Among 12 films with (010) faces that contain aluminium, we look for one with a work function of 4.079 eV, to within 0.020 eV. Candidates are calculated one after another with PBEsol in the unnamed plane-wave code. Table: mean nearest-neighbour distance for each candidate, taken from earlier calculations.

```
candidate          crystal structure                     film  mean nearest-neighbour distance (Å)
Al2Ni3Cu4(010)                     –  11 Å, Al at the surface                                 2.42
AlFeCo(010)                        –   8 Å, Al at the surface                                 2.36
Al2Cu2Sn(010)                      –   9 Å, Sn at the surface                                 2.55
Y2Al3SiSn(010)                    Cm                    8.2 Å                                 2.72
TaNbAl6(010)                    C2/m                    3.8 Å                                 2.65
AlCu3(010)                    P2_1/m                    4.0 Å                                 2.46
Al5FeCu4(010)                   C2/m                    8.0 Å                                 2.45
Al2CuRh(010)                    C2/m                    7.1 Å                                 2.51
TiTaAl4(010)                    Amm2                    3.9 Å                                 2.73
MgAl5(010)                      C2/m                    5.8 Å                                 2.81
Al2GaBSb2As2(010)                 Cm                    6.0 Å                                 2.32
Al5Cu4Ag(010)                     Cm                    4.1 Å                                 2.50
```

Among films with (010) faces that contain aluminium, a larger mean nearest-neighbour distance mostly goes with a smaller work function, as earlier results show. The search uses this to pick candidates.

Starting with Al2CuRh(010), the work function comes out as 4.254 eV. The value exceeds the target. A crystal with a larger mean nearest-neighbour distance is next, Al2Cu2Sn(010) with 2.55 Å, and it gives 4.226 eV. Joining the last two results by a straight line gives a mean nearest-neighbour distance of about 2.76 Å. Among those left, TiTaAl4(010), at 2.73 Å, is nearest. Its result is 4.230 eV. The step to TiTaAl4(010) went the wrong way, contrary to the rule of thumb. The mean nearest-neighbour distance is only part of the picture. Since the value is above the target, the search moves to a crystal with a larger mean nearest-neighbour distance, namely MgAl5(010) (2.81 Å), which gives 4.078 eV. MgAl5(010) reaches the target, at 4.078 eV, after four runs in total.